Question: at which biaxial strain in the (0001) plane does the in-plane stress of NbAlN2 (P-3m1) reach −18.861 GPa, within 2.000 GPa? Calculations with r2SCAN in the unnamed code answer it. Only the settings -2.4, -1.2, +1.2 and +2.4 % are available for runs.

The search starts at −1.2 %, which gives −8.414 GPa. −2.4 % is chosen next, because the value is too high and more stretching needs more tensile stress. It gives −17.788 GPa. This matches the target of −18.861 GPa within the tolerance, so the search ends after two runs.